## Finding the biaxial strain in the (001) plane that gives NiSi3P4 (I-42m) a chosen volume per atom

The aim is a volume per atom of 16.430 Å³ for NiSi3P4 (I-42m), within 0.040 Å³, and the setting to vary is the biaxial strain in the (001) plane. Each run is a PBEsol calculation in VASP. For this question I work with the settings -4.5, -3, -1.5 and 0 % only, because those are the ones at which a run can be done.

The first run, at -1.5 %, gives 16.975 Å³. The value so far is too high. Since stretching a crystal usually gives it more volume, I move to -4.5 %, which gives 16.422 Å³. That is within the tolerance, so I stop here. Interpolated between the runs, the setting for exactly 16.430 Å³ comes to about -4.46 %.